The aim is to find the pressure at which KLiTa2O6 (R32) has a density of 7.168 g/cm³, within 0.020 g/cm³. The density is calculated with r2SCAN in the unnamed code. The available settings are restricted to 0, 2, 4 and 8 GPa.

The search starts at 0 GPa, which gives 6.960 g/cm³.

With the result too low, the search turns to the side indicated by physics: pressure raises the density. Accordingly, 2 GPa is run next and returns 7.060 g/cm³.

A straight line through the two latest results gives about 4.2 GPa. The nearest setting that can be used is 4 GPa. It gives 7.155 g/cm³.

With this result inside the tolerance of the target, the search is complete.